# Searching crystals that contain oxygen for a given mean nearest-neighbour distance

The task is to find, among 11 crystals that contain oxygen, one with a mean nearest-neighbour distance of 1.7930 Å ± 0.0200 Å. The candidates are calculated one after another with r2SCAN in VASP.

The search is guided by the mean atomic mass, which is known for all candidates:

```
candidate,mean atomic mass (u)
As2O3 (Fdd2),40
VSiO4 (I4_1md),24
BiFeO3 (R3c),63
NaYSn2O6 (P4/mmm),45
CsCa4AsO3 (P-6m2),46
HfSiO4 (Pmma),45
HfSiGe2O8 (Pmmm),40
NaReO4 (I4_1/a),46
Si3GeO8 (P312),24
NaBiO3 (R3c),56
Ba4Zr2HfTiO12 (I4/mmm),58
```

Earlier results for crystals that contain oxygen show that those with a higher mean atomic mass mostly have a larger mean nearest-neighbour distance. This guides the choice of candidates. The calculation for Si3GeO8, the first candidate, gives a mean nearest-neighbour distance of 1.6232 Å. The last value is too low. Choosing a higher mean atomic mass leads to As2O3, with a mean atomic mass of 40 u, which gives 1.7830 Å. Its result lies within the tolerance, so this is the crystal that was looked for.